Calculations with PBEsol, performed in Quantum ESPRESSO, are used to determine the pressure at which the density of NiPtSi (P6_3/mmc) equals 12.860 g/cm³ to within 0.020 g/cm³. Calculations are available only at the following settings: 0, 2.5, 5, 7.5 and 10 GPa.

Starting at 0 GPa, one obtains 12.605 g/cm³.

So far the value is too low. It is known that pressure raises the density. The search therefore moves to 2.5 GPa, and the result is 12.739 g/cm³.

Drawing a straight line through the two most recent points, one expects the target at roughly 4.8 GPa. The run at 5 GPa, the nearest available setting, gives 12.861 g/cm³.

The target of 12.860 g/cm³ is thereby met within the tolerance, and the search stops here.